Biaxial strain in the (001) plane as a means of setting the mean nearest-neighbour distance of PdPtSi2 (Pmc2_1)

For PdPtSi2 (Pmc2_1), the question is which biaxial strain in the (001) plane brings the mean nearest-neighbour distance to 2.4491 Å, within 0.0005 Å. This is answered by calculations with PBE in GPAW. Runs are limited to -3, -2, -1 and 0 %, and no intermediate settings are available.

Starting at 0 %, we obtain 2.4505 Å.

Physically, stretching a crystal usually moves its atoms apart. As the value so far is too high, the next run was made with −1 %, which yields 2.4493 Å. The target value is thus reached within the tolerance, and the search ends at this point.